The question here is at which thickness of a film with (001) faces the work function of PtBi2 (Pa-3) reaches 4.276 eV, within 0.030 eV. It is answered with PBE calculations in CP2K 2026.2. Calculations for this entry are available only at 3.4, 6.8, 10.3 and 13.7 Å.

Starting at 13.7 Å, the calculation gives 4.178 eV. The opening run sat at the end of the available range and fell short of the target. Only one direction is left to try, so 6.8 Å follows, with a result of 4.279 eV. The result lies within the allowed deviation from the target, so the search ends after two runs.